Biaxial strain in the (0001) plane as a means of setting the minimum direct gap of Nb2PbO6 (R3)

Calculations with PBEsol in VASP are used to locate the biaxial strain in the (0001) plane at which the minimum direct gap of Nb2PbO6 (R3) reaches 2.60 eV to within 0.01 eV. The crystal structures had been relaxed with PBE before these calculations. Runs are limited to -1, -0.5, 0, +0.5 and +1 %, and no intermediate settings are available.

We begin at 0 %, which gives 2.69 eV. Because this is above the target and one run cannot show the trend, a second run at -1 % is needed. It yields 2.75 eV. A linear estimate from the last two results places the target near +1.50 %. We therefore run at +1 %, the closest available setting, and obtain 2.60 eV. With this, the target of 2.60 eV is met within the tolerance, and the search stops here.